# Screening crystals of two elements by longitudinal speed of sound

Which of 14 crystals of two elements reaches a longitudinal speed of sound of 4.230 km/s, within 0.100 km/s? We answer by computing candidates in turn with PBEsol in VASP 6.6.1.

The table below lists the known mean atomic mass of each candidate.

```
candidate,mean atomic mass (u)
Si9Ge (Imm2),32.5
CuO (P4_2/mmc),39.8
Al3Pt5 (Cmmm),132.0
ScNi2 (cubic Laves),54.1
HfIr2 (cubic Laves),187.6
LiAg (I4_1/amd),57.4
HfAl3 (Cu3Au type),64.9
NbFe3 (Cu3Au type),65.1
AlPd3 (Cu3Au type),86.6
PbO2 (Pbcn),79.7
TiMo3 (P2/m),83.9
AgPt (R-3m),151.5
Au8Pt (I4/mmm),196.8
LuAu (CsCl type),186.0
```

Previous results on crystals of two elements indicate that the longitudinal speed of sound is mostly lower where the mean atomic mass is higher. The search relies on this trend. Our first candidate, NbFe3, yields 6.221 km/s. Since the value is above the target, we try AgPt, with a higher mean atomic mass of 151.5 u. This gives 4.223 km/s. With this result inside the tolerance, the search identifies this crystal and stops.